To find the pressure at which AlCo (CsCl type) has a volume per atom of 11.39 Å³ (within 0.02 Å³), I ran a series of PBE calculations with Quantum ESPRESSO. Runs are only possible at 0, 1.5, 3 and 6 GPa, so the answer has to come from one of those settings.

At 0 GPa, the first result is 11.57 Å³. At this point the result is too high. We know that pressure lowers the volume per atom, so the search moves to 1.5 GPa, and that run gives 11.48 Å³. A linear estimate from the last two results points to roughly 3.0 GPa. Running at 3 GPa, the nearest setting to that, gives 11.38 Å³. This is close enough to the target of 11.39 Å³, and the search ends after three runs.